## Setting the Debye temperature of PbTiO3 (P4mm) through the pressure

The aim here is to find the pressure that gives PbTiO3 (P4mm) a Debye temperature of 476 K within 6 K. All calculations were done with PBEsol in Quantum ESPRESSO 7.5. Only 0, 4, 8 and 12 GPa can be used as settings.

At 0 GPa, the first calculation yields 348 K. The value from the first run, taken at an end of the range, was too low. The settings left to try all lie on the same side of it. Of these, 8 GPa is next, with a result of 449 K. Drawing a straight line through the two most recent results puts the target at roughly 10.1 GPa. The nearest setting I can use is 12 GPa. It gives 473 K. That is close enough to the target of 476 K, and no further runs were needed.